The task was to find the share of Zr replaced by W that brought the mean nearest-neighbour distance of ZrO2 (P2_1/c) to 2.038 Å, within 0.002 Å. Calculations were done with PBE in the unnamed plane-wave code. Runs were possible only at 0, 25, 50, 75 and 100 %.

We started at 75 %, which gave 2.042 Å. The value was above the target, and the direction was not yet known, so we tried 25 % next. This gave 2.068 Å.

Reversing direction, we ran at 100 %, with a result of 2.038 Å. The value was within the tolerance, which ended the search.